**Finding the thickness of a hydrogen-capped film with (110) faces at which Ge (diamond) reaches a target electron affinity**

To locate the thickness of a hydrogen-capped film with (110) faces at which Ge (diamond) attains an electron affinity of 3.65 eV within 0.02 eV, we performed r2SCAN calculations in the unnamed code at several settings. Within the present set of calculations, the setting can take only the values 6.1, 10.2, 14.3 and 18.3 Å, and values in between are not accessible.

A first calculation at 14.3 Å gives a value of 3.56 eV. The first value is below the target, and to learn which direction to take, we perform a second run at 10.2 Å, where the result is 3.43 eV.

Because the change took the value further from the target, the search turns to 18.3 Å, on the other side, which yields 3.64 eV. Since this falls inside the tolerance, the search ends, after three runs in total.

Below, the runs are listed one by one in the order in which they were made.

```
thickness (Å),electron affinity (eV)
14.3,3.56
10.2,3.43
18.3,3.64
```